**Looking among crystals of four elements for a set Debye temperature**

The search covers 13 crystals of four elements, looking for a Debye temperature of 281.7 K give or take 7.0 K. Each candidate is calculated in turn, with LDA in CP2K. The mean nearest-neighbour distance of every candidate is already known from earlier calculations. The values are these.

```json
[
  {"candidate": "AlGa2As2N (P3m1)", "mean nearest-neighbour distance (Å)": 2.18},
  {"candidate": "ScInCu2O4 (C2/m)", "mean nearest-neighbour distance (Å)": 1.89},
  {"candidate": "Al3GaSb2As2 (Pm)", "mean nearest-neighbour distance (Å)": 2.49},
  {"candidate": "InCuSeS (Pmm2)", "mean nearest-neighbour distance (Å)": 2.35},
  {"candidate": "Sc2AlInN4 (P2/m)", "mean nearest-neighbour distance (Å)": 2.16},
  {"candidate": "Cd4TeSe2S (Pmmm)", "mean nearest-neighbour distance (Å)": 2.75},
  {"candidate": "TiCd2SnO6 (R3)", "mean nearest-neighbour distance (Å)": 2.00},
  {"candidate": "MgHgTeSe (P4/mmm)", "mean nearest-neighbour distance (Å)": 2.87},
  {"candidate": "GeSb2Te2Se2 (R-3m)", "mean nearest-neighbour distance (Å)": 2.88},
  {"candidate": "InCuSeS (Cc)", "mean nearest-neighbour distance (Å)": 2.34},
  {"candidate": "Al2InSbAs2 (P3m1)", "mean nearest-neighbour distance (Å)": 2.53},
  {"candidate": "CdHgTeSe (P4/mmm)", "mean nearest-neighbour distance (Å)": 2.90},
  {"candidate": "AlInBSb3 (Cc)", "mean nearest-neighbour distance (Å)": 2.42}
]
```

Earlier results for crystals of four elements show that those with a larger mean nearest-neighbour distance mostly have a lower Debye temperature. This guides the choice here, though the rule is drawn from crystals of four elements only. The first candidate is MgHgTeSe, with a Debye temperature of 230.8 K. Since the value is too low, Cd4TeSe2S is chosen for its smaller mean nearest-neighbour distance of 2.75 Å. Its result is 256.7 K. Linear estimate from the last two results: a mean nearest-neighbour distance of about 2.63 Å. The closest remaining candidate is Al2InSbAs2, at 2.53 Å. It gives 288.2 K. This is the crystal in question, and the search ends.